# Search over biaxial strain in the (0001) plane for a target maximum zone-centre phonon frequency without LO shift in InSe (P6_3/mmc)

At which biaxial strain in the (0001) plane does the maximum zone-centre phonon frequency without LO shift of InSe (P6_3/mmc) come to 235 cm⁻¹, within 1 cm⁻¹? We answer this with calculations using LDA in the unnamed code. We restrict the calculations to the settings -4.5, -3, -1.5 and 0 %, since the setup admits no others.

At 0 %, the first calculation yields 229 cm⁻¹.

The first run uses the outermost setting and returns a value that is too low, so every remaining candidate lies on one side of it. The next run uses -1.5 % and gives 235 cm⁻¹.

That meets the tolerance, so no further run is needed.